Here we search for the pressure that brings the mean nearest-neighbour distance of ZrTi2Pb3O9 (P4/mmm) to 2.1260 Å, to within 0.0010 Å. Each trial is a calculation with r2SCAN in VASP. Only 0, 1.5, 3 and 6 GPa are available as settings for the runs, and any answer must be chosen from among them.

We begin with a first run at 1.5 GPa, which gives 2.1310 Å.
With a value that is too high, we can use what physics tells us to pick the next setting. In this case pressure usually brings the atoms closer together, which points toward 3 GPa, and that setting gives 2.1261 Å.
That result is close enough to the target, 2.1260 Å, and the search ends after two runs.